Using VASP with PBEsol, we search for the biaxial strain in the (11-20) plane at which the strain normal to the plane of Al2Ga3InAs6 (P3m1) equals 0.6 % within 0.1 %. The runs are restricted to -1, -0.5, +0.5 and +1 %, and no other settings can be used.

The first run, at +0.5 %, gives -0.3 %. The value so far is too low. Since a crystal that is stretched in a plane usually gets thinner across it, the next setting should be -0.5 %, which gives 0.3 %.

A straight line through the last two runs reaches the target at about -1.00 %. The nearest available setting is -1 %, which gives 0.7 %. This result is close enough to the target, so no further runs are needed.